Adjusting biaxial strain in the (0001) plane to reach a target minimum direct gap in Mo4Se3S5 (P3m1)

The question is: what biaxial strain in the (0001) plane brings the minimum direct gap of Mo4Se3S5 (P3m1) to 0.978 eV, to within 0.020 eV? The calculations use optB88-vdW in CP2K 2026.2. Before these calculations, the structures had been relaxed with PBE+D3(BJ), which is a different method. For this question, the set of allowed settings is fixed: -2.4, -1.2, 0, +1.2 and +2.4 %.

We start at 0 %. The result is 1.238 eV. This is too high. One run does not show which direction to go, so a second run is made at −1.2 %. It gives 1.375 eV. A linear estimate from the last two runs puts the target near +2.3 %. We use the closest available setting, +2.4 %. It gives 0.991 eV. The result meets the target of 0.978 eV within the tolerance. The search stops here.